For Al2O3 (R3m), we want the biaxial strain in the (0001) plane at which its minimum direct gap equals 6.885 eV within 0.030 eV. Runs with G0W0@PBE in VASP 6.6.1 settle this. We took the crystal structures as relaxed beforehand with r2SCAN. Calculations were possible only at -0.75, 0, +0.75 and +1.5 %.

The search begins at 0 %, with a result of 6.698 eV. That is too low, and one run does not tell us which way to go, so a second run follows at +0.75 %. It gives 6.521 eV. Going by a straight line through the last two runs, the target lies at about −0.79 %. So the next run is at −0.75 %, the nearest possible setting, which gives 6.877 eV. The result is within the tolerance, so the search is complete after three runs in total.